Among 8 crystals with the rock-salt structure, one with an effective electron mass of 0.353 mₑ within 0.005 mₑ is sought. Candidates are calculated one after another using MS2 in GPAW. From earlier calculations, the candidates have the following values of minimum direct gap.

```json
[
  {"candidate": "PbTe", "minimum direct gap (eV)": 0.6},
  {"candidate": "MgS", "minimum direct gap (eV)": 4.7},
  {"candidate": "NaI", "minimum direct gap (eV)": 4.5},
  {"candidate": "NaCl", "minimum direct gap (eV)": 6.0},
  {"candidate": "SrSe", "minimum direct gap (eV)": 3.2},
  {"candidate": "NaBr", "minimum direct gap (eV)": 5.0},
  {"candidate": "KF", "minimum direct gap (eV)": 6.6},
  {"candidate": "CaSe", "minimum direct gap (eV)": 3.5}
]
```

For crystals with the rock-salt structure, previous results show a larger effective electron mass in most cases where the minimum direct gap is larger. This relation directs the search.

The initial calculation, for PbTe, yields 0.129 mₑ.

This is too low, so a crystal with a larger minimum direct gap is taken next: MgS, whose minimum direct gap is 4.7 eV. It gives 0.354 mₑ.

With its result inside the tolerance, this crystal is the one sought, and no further candidates are examined.